Using rev-vdW-DF2 in VASP, I vary the strain along [001] under uniaxial stress until the volume per atom of Re2Mo2Se7S (Cm) is 20.05 Å³ to within 0.02 Å³. I can only run the calculations at -1.6, -0.8, 0, +0.8 and +1.6 %.

Starting at +1.6 %, I get 20.28 Å³. Result is too high. From physics, stretching a crystal usually gives it more volume. Next I ran 0 %, and it gave 20.13 Å³. A straight line through the last two runs reaches the target at about -0.85 %. The nearest setting available is -0.8 %, which gives 20.05 Å³. Good enough: the result is within tolerance, and I made three runs in total.